Which of 9 crystals that contain oxygen reaches an effective hole mass of 2.047 mₑ, within 0.090 mₑ? Each candidate is calculated in turn with PBE in GPAW with local orbitals. All structures used here had previously been relaxed with PBEsol.

Earlier calculations give the minimum direct gap of each candidate, as listed in the table below.

| candidate | structure | minimum direct gap (eV) |
|---|---|---|
| Li2NbBiO6 | R3 | 1.7 |
| CaCdC2O6 | R-3 | 4.4 |
| TaPb2BiO6 | Amm2 | 1.9 |
| HfSiGeSnO8 | I-4m2 | 2.8 |
| AlGa3O6 | Cm | 2.7 |
| HfTiSiGeO8 | I-4m2 | 2.7 |
| Li4GeO4 | P-1 | 4.3 |
| TaPb2PO6 | Amm2 | 1.8 |
| ZrGeO4 | Cmmm | 1.2 |

In crystals that contain oxygen, as earlier results show, the effective hole mass mostly rises with the minimum direct gap, being larger where the minimum direct gap is larger, and the choice follows this.

The calculation for AlGa3O6, taken first, yields 3.241 mₑ. Since the result lies above the target, the next candidate should have a smaller minimum direct gap. The choice is Li2NbBiO6 (1.7 eV), giving 1.987 mₑ. With this value inside the tolerance, the search is complete after two runs.